Looking for a target maximum zone-centre phonon frequency without LO shift among crystals that contain lithium

Goal: among 10 crystals that contain lithium, find one whose maximum zone-centre phonon frequency without LO shift is 2273 cm⁻¹, allowing 80 cm⁻¹ either way. We run PBEsol in Quantum ESPRESSO for one candidate at a time. From previous calculations, we already know the mean nearest-neighbour distance of every candidate. They are listed below.

| candidate | mean nearest-neighbour distance (Å) |
|---|---|
| LiNi2Si (Heusler) | 2.3722 |
| NaLiCl2 (P4/mmm) | 2.6885 |
| Li2SnN2 (P-3m1) | 2.0931 |
| Li3BiO4 (I-42m) | 1.9696 |
| Li2WO4 (spinel) | 1.8883 |
| LiHO (R3m) | 1.3077 |
| LiTaO3 (cubic perovskite) | 2.1281 |
| Li3Pb (Fm-3m) | 2.8641 |
| LiInC (P6_3/mmc) | 2.3809 |
| Li2SbPO6 (R-3) | 1.7841 |

Among crystals that contain lithium, a larger mean nearest-neighbour distance has mostly gone together with a lower maximum zone-centre phonon frequency without LO shift in earlier results, which helps guide the choice here.

Starting with LiNi2Si, we get 519 cm⁻¹. That is too low. The next candidate, Li2SbPO6, has a smaller mean nearest-neighbour distance (1.7841 Å) and gives 818 cm⁻¹. To bring the value up, we choose a crystal with a smaller mean nearest-neighbour distance, namely LiHO (1.3077 Å). The result is 3606 cm⁻¹. We stopped here without a match. Going by the results so far and the rule we searched with, the crystal we want should have a mean nearest-neighbour distance between 1.3077 Å and 1.7841 Å, but none of the untried candidates falls in that range. The closest we got was LiHO, at 3606 cm⁻¹.